Using SIESTA with LDA, we calculate the formation energy of 11 crystals of four elements one at a time, until one reaches -2.4176 eV/atom within 0.0600 eV/atom. From earlier calculations, the mean nearest-neighbour distance of every candidate is already known:

| candidate | mean nearest-neighbour distance (Å) |
|---|---|
| VW2MoS8 (Pmm2) | 2.37 |
| ZrHfCN (R3m) | 2.27 |
| TaNbCN (R3m) | 2.17 |
| Cs2NiAsI (Ima2) | 2.82 |
| Hg4TeSe2S (P3m1) | 2.62 |
| Zr2Te2SeS (P3m1) | 2.71 |
| NbVSn2O8 (Immm) | 1.98 |
| W2Sn2Se7S (Pm) | 2.55 |
| ZrTiSe2S2 (P3m1) | 2.51 |
| BaSrBrN (P2/m) | 2.81 |
| ScGe2SbSe5 (P3m1) | 2.71 |

Earlier results for crystals of four elements show that those with a larger mean nearest-neighbour distance mostly have a higher formation energy. This guides the choice of candidates. Starting from ZrHfCN, the calculated formation energy is -1.7768 eV/atom. Above target, so we choose a smaller mean nearest-neighbour distance. NbVSn2O8 (1.98 Å) gives -2.3890 eV/atom. That matches the target of -2.4176 eV/atom, and the search among crystals stops here.